The minimum direct gap of crystals that contain indium: a search for a target value

We search among 11 crystals that contain indium for one whose minimum direct gap equals 1.558 eV to within 0.100 eV. Each candidate is calculated in turn, using r2SCAN in GPAW 26.7.0. Each candidate's mean atomic mass, known beforehand, appears in the table that follows.

```
candidate   structure  mean atomic mass (u)
Zn2Al3InO8         Cm                  32.5
CaZrIn2O6         R32                  45.7
InAgSe2         P-4m2                  95.2
In2Se3           P6_1                  93.3
InBP2             R3m                  46.9
InAlN2         Pna2_1                  42.5
Ga4InN5           I-4                  46.4
Al3InO6            R3                  29.2
AlGa6InSb8      F-43m                  95.9
Ga4InSb5           Cm                 100.3
InBSbAs          P3m1                  80.6
```

In earlier results for crystals that contain indium, a higher mean atomic mass has mostly been accompanied by a smaller minimum direct gap. We use this trend to decide which of the candidates to examine.

The search begins with Zn2Al3InO8, which yields 2.793 eV. Because the last value is too high, the next candidate should have a higher mean atomic mass. InBP2, at 46.9 u, is chosen and yields 0.461 eV. If the last two results are joined by a straight line, the target falls at a mean atomic mass of about 40.1 u. The nearest candidate still available is InAlN2, at 42.5 u, with a result of 2.058 eV. The linear estimate based on the two most recent results is a mean atomic mass of about 43.9 u. CaZrIn2O6 comes closest among the remaining crystals, at 45.7 u, and gives 3.537 eV. The result for CaZrIn2O6 moved away from the target, against the rule of thumb, so the mean atomic mass is clearly not all that counts. The search continues nonetheless. Because the last value is too high, the next candidate should have a higher mean atomic mass. Ga4InN5, at 46.4 u, is chosen and yields 1.558 eV. Because this result meets the target of 1.558 eV within the tolerance, this crystal is the one the search was after.